The target was a density of 4.582 g/cm³ for Ti8CN3 (C222), within 0.010 g/cm³, reached by varying the biaxial strain in the (001) plane. The calculations used r2SCAN in VASP. Runs were possible only at 0, +1.2, +2.4 and +3.6 %.

The search started at +3.6 %, which gave 4.511 g/cm³.

The last value came out too low. As stretching a crystal usually lowers its density, the appropriate side was clear, and +2.4 % produced 4.580 g/cm³. This was close enough to 4.582 g/cm³ to end the search. In total it took two runs.